I ask which of 8 crystals that contain boron has a density of states near the Fermi level of 0.094 states/eV per atom, within 0.020 states/eV per atom, and calculate the density of states near the Fermi level for one candidate at a time with WC in Quantum ESPRESSO 7.5. Before these calculations I relaxed the crystal structures with a different method, PBE. Known beforehand is the mean atomic mass of each candidate. It is listed here.

```
candidate  structure  mean atomic mass (u)
MnB2          P6/mmm                    26
CoNiB2        Pmn2_1                    35
CoPtB2        Pmn2_1                    69
Al2InBSb4       P3m1                    83
MnCoB2        Pmn2_1                    34
InBSbAs         P3m1                    81
Fe2MoB4         Immm                    36
FeCoB2        Pmn2_1                    34
```

Among crystals that contain boron, a higher mean atomic mass has mostly gone with a lower density of states near the Fermi level in earlier results. I let this guide which candidate to try. I start with CoNiB2 and obtain 0.469 states/eV per atom. The value exceeds the target. Next comes Al2InBSb4, with a higher mean atomic mass of 83 u, and it gives 0.103 states/eV per atom. This is the crystal I was looking for.